One at a time, 13 crystals of four elements are calculated with PBE+D3 in GPAW until one shows a band gap of 1.323 eV, within 0.100 eV. Prior to the calculations, PBEsol was used to relax the crystal structures. Already known for each candidate is the mean atomic mass, given in the following table.

```
candidate    structure  mean atomic mass (u)
LiGeNO          Pca2_1                  27.4
SiGePb2O8           P3                  53.6
Ga2In2AsP3          Pm                  67.1
GaAgTeSe          P3m1                  96.0
AlGa2InS6           Cm                  47.4
AlGaIn2O6           Cm                  42.2
LaCeSb2Te2        P4mm                 129.6
Lu2GaInSe6       P-6m2                 100.8
AlGa2SbAs2        P3m1                  73.0
Cd3Hg2Te4S          Cm                 128.1
LiAgCO3         P2_1/c                  29.1
Li2CuAgS2        P-6m2                  41.6
Mg3Al2Si3N8         Pm                  20.2
```

For crystals of four elements, earlier results indicate that the band gap is mostly smaller where the mean atomic mass is higher. The search uses this as a guide.

Calculated first, Lu2GaInSe6 gives 0.000 eV. Too low a result calls for a lower mean atomic mass, and SiGePb2O8, with 53.6 u, gives 1.388 eV. Since this is within the tolerance of the target value, this crystal is the one that was looked for, found after two runs.